## Which of the silicon-doped crystals has the wanted substitution energy?

This search goes through 11 silicon-doped crystals, calculating one substitution energy at a time with SevenNet-l3i5 in SevenNet 0.13.0, until one comes within 0.1 eV of 1.6 eV.

Earlier calculations give the change in volume per atom for every candidate, as shown in the following table.

| candidate | crystal structure | defect | change in volume (%) |
|---|---|---|---|
| Al7Ga | Cmmm | Si-doped, cell of 32 atoms | −0.831 |
| CaGaGe | P6_3/mmc | Si-doped, cell of 36 atoms | −0.320 |
| Sb | R-3m | Si-doped, cell of 32 atoms | −1.535 |
| Ca2HN | P-3m1 | Si-doped, cell of 36 atoms | 5.518 |
| Al3In2SbAs4 | R3m | Si-doped, cell of 30 atoms | 0.325 |
| InAlN2 | P3m1 | Si-doped, cell of 32 atoms | 0.022 |
| CuAg2PSe4 | I-4 | Si-doped, cell of 40 atoms | 0.144 |
| Ga4Sb3As | P-43m | Si-doped, cell of 32 atoms | −0.461 |
| AlGaIn2As4 | R3m | Si-doped, cell of 32 atoms | −0.220 |
| B3BiSbAs | P3m1 | Si-doped, cell of 24 atoms | −0.446 |
| AlBO3 | R-3c | Si-doped, cell of 40 atoms | 1.701 |

In earlier results for silicon-doped crystals, the change in volume per atom and the substitution energy mostly rise together, so a larger change in volume per atom points to a higher substitution energy. This guides the choice.

The search starts with Si-doped CaGaGe, which gives 0.2 eV. The value lies below the target. We therefore choose a crystal with a larger change in volume per atom, namely Si-doped AlBO3 (1.701 %), which gives 1.6 eV. That is close enough to 1.6 eV, and the search among the crystals is complete.